Finding a crystal with a given mean nearest-neighbour distance among crystals of space group R3m that contain sulfur

Using AM05 in SIESTA 5.4.2, we calculate the mean nearest-neighbour distance of 13 crystals of space group R3m that contain sulfur one at a time until we find one that reaches 2.5858 Å within 0.0200 Å.

For each candidate the mean atomic mass is already known, as the following table shows.

| candidate | mean atomic mass (u) |
|---|---|
| MgZnSeS | 50.2 |
| Be2SeSO2 | 26.8 |
| ZnCd2HgSe2S2 | 89.1 |
| CuBiS2 | 84.2 |
| ZnHgS2 | 82.5 |
| Cu3TeS3Cl | 56.2 |
| CdHgSeS | 106.0 |
| ZnCdSeS | 72.2 |
| CdHgS2 | 94.3 |
| Sr2SeSO2 | 53.0 |
| MgHgS2 | 72.3 |
| GeS | 52.3 |
| Ga2CS | 45.9 |

For crystals of space group R3m that contain sulfur, earlier results suggest that the mean atomic mass and the mean nearest-neighbour distance tend to rise together: a higher mean atomic mass mostly comes with a larger mean nearest-neighbour distance. This helps us choose among the candidates. For the first candidate, Sr2SeSO2, the mean nearest-neighbour distance comes to 2.0459 Å. Since the value is too low, the search turns to a higher mean atomic mass, choosing CdHgSeS (106.0 u). It gives 2.5940 Å. This crystal thus meets the target of 2.5858 Å within the tolerance, and the search is complete after two runs.